Using PBE in CP2K 2026.2, I went through 14 crystals that contain magnesium one at a time to find one with a minimum direct gap of 3.2 eV, allowing 0.1 eV.

The volume per atom of each candidate was already known from earlier calculations:

| candidate | volume per atom (Å³) |
|---|---|
| Mg2TiGeO6 (R3) | 10.514 |
| MgMoPb2O6 (Fm-3m) | 13.037 |
| MgSnC2N4 (C2/m) | 13.952 |
| MgZnSiSnO6 (R3) | 10.774 |
| MgSc2SnO6 (P-6m2) | 12.439 |
| MgAlInO4 (R3m) | 11.701 |
| Mg4SiGe (P4/mmm) | 22.299 |
| Mg2TeS (P-4m2) | 28.385 |
| Mg3Zn2S5 (Immm) | 17.607 |
| MgCdSn2S4 (Amm2) | 28.882 |
| MgPbS2 (R3m) | 29.395 |
| MgSnPb4Te6 (P-3m1) | 33.909 |
| MgZn5S6 (Pmm2) | 20.834 |
| MgZnAl4Te8 (F-43m) | 29.113 |

For crystals that contain magnesium, a larger volume per atom had mostly gone with a smaller minimum direct gap in earlier results. I chose candidates with that in mind.

I started with MgCdSn2S4, which gave 1.7 eV. The result was below the target, so the next candidate needed a smaller volume per atom. I chose MgMoPb2O6 (13.037 Å³), which gave 1.8 eV. Too low, so I moved to a smaller volume per atom and tried Mg2TiGeO6, whose volume per atom is 10.514 Å³. The result was 3.2 eV. That matched the target of 3.2 eV within the tolerance, which made this crystal the answer.